Search among 12 crystals of four elements for a refractive index at 589 nm of 2.465, within 0.050. Each candidate is calculated separately with mBJ, using VASP 6.6.1. The structures used here are those relaxed with r2SCAN. The table gives the band gap of the candidates, taken from earlier calculations.

```
candidate,structure,band gap (eV)
ZrTiPb2O6,P4/mmm,2.4
CaAu2SiS4,I222,1.8
Ba2PdPbO4,I4/mmm,0.0
MgAg2GeSe4,I-4,1.5
TaNbIn2O8,P2,4.5
AlGa4In3P8,Pm,1.8
YScC3N6,Cm,3.1
Y2TaNbO8,P2,4.3
Mg4ZnHgO6,P-3m1,2.0
AlGa4In3N8,Pm,1.9
LuScC3N6,Cm,3.1
Mg4ZnCdO6,P-3m1,3.7
```

For crystals of four elements, earlier results indicate that the refractive index at 589 nm is mostly lower where the band gap is larger. The choice of candidates follows this trend. The search begins with Mg4ZnCdO6, which gives 1.726. To raise the result, AlGa4In3N8 is taken next, with a smaller band gap of 1.9 eV. It gives 2.434. This is the crystal that was looked for. The search took two runs.